# Tuning the lattice parameter a of NaCl (rock salt) by share of Cl replaced by Br

The aim was to find the share of Cl replaced by Br at which NaCl (rock salt) attained a lattice parameter a of 6.0602 Å within 0.0200 Å. Calculations were performed with PBE in CP2K. Only the settings 0, 25, 50, 75 and 100 % were available for the calculations.

The starting point was 0 %, with a result of 5.7257 Å. An extreme setting was used first, and its result was too low. This left settings on one side only. Of these, 25 % was calculated next, with a result of 5.8219 Å. Since the last change was in the correct direction but too small, we continued to 75 % and obtained 5.9946 Å. A straight line through the last two runs reached the target at about 94 %. The nearest available setting, 100 %, gave 6.0705 Å. This value fell within the tolerance, so the search was concluded after four runs.